### Finding the strain along [100] under uniaxial stress that gives Si3Ge5 (Cm) a chosen volume per atom

Our target is a volume per atom of 21.933 Å³ for Si3Ge5 (Cm), with a tolerance of 0.040 Å³. The setting we vary is the strain along [100] under uniaxial stress, and each run uses PBEsol in GPAW 26.7.0. Only the settings 0, +1.5, +3 and +4.5 % can be used for runs.

At +1.5 %, the first calculation gives 22.017 Å³. So far the result is too high, and stretching a crystal usually gives it more volume. The search therefore moves to 0 %, on the side that corrects this, and obtains 21.805 Å³. No available setting meets the tolerance. The neighbouring settings 0 % and +1.5 % bracket the target of 21.933 Å³, yet both miss it. Of these, +1.5 % comes closest with 22.017 Å³. Interpolating linearly between their results puts the target at about +0.9 %.